Dependence of the density of Al4PN3 (Pm) on share of Al replaced by Ga

Target: a density of 4.2 g/cm³ ± 0.1 g/cm³ for Al4PN3 (Pm). Parameter varied: share of Al replaced by Ga. Method: PBEsol, CP2K. No setting other than 0, 25, 50, 75 and 100 % can be used in the runs.

First setting: 25 %. Result: 3.6 g/cm³. Below target, direction unknown. Second run at 0 %: 3.0 g/cm³.

The last two runs, joined by a straight line, place the target at about 50 %. At 50 %, the nearest setting available, the result is 4.2 g/cm³. The value is within the tolerance, which ends the search after three runs.

The following table lists the runs in full, in the order in which they were done.

\begin{tabular}{lr}
\hline
share replaced (\%) & density (g/cm³) \\
\hline
25 & 3.6 \\
0 & 3.0 \\
50 & 4.2 \\
\hline
\end{tabular}